**Finding the biaxial strain in the (110) plane that gives SnO2 (P4_2/mnm) the wanted maximum zone-centre phonon frequency without LO shift**

Here's the question: at which biaxial strain in the (110) plane does the maximum zone-centre phonon frequency without LO shift of SnO2 (P4_2/mnm) reach 738 cm⁻¹, to within 3 cm⁻¹? We answer it with r2SCAN+D3(BJ) calculations in the unnamed code. The runs available to us cover -1.2, 0, +1.2 and +2.4 %, and nothing in between.

Starting with 0 %, the result is 772 cm⁻¹. The result is too high. To find out which way to go, we need a second point, taken at +1.2 %, and it comes out at 752 cm⁻¹. A straight line through the last two runs hits the target at about +2.0 %. The nearest available setting is +2.4 %, and there we get 738 cm⁻¹. Close enough to 738 cm⁻¹, and the search ends after three runs.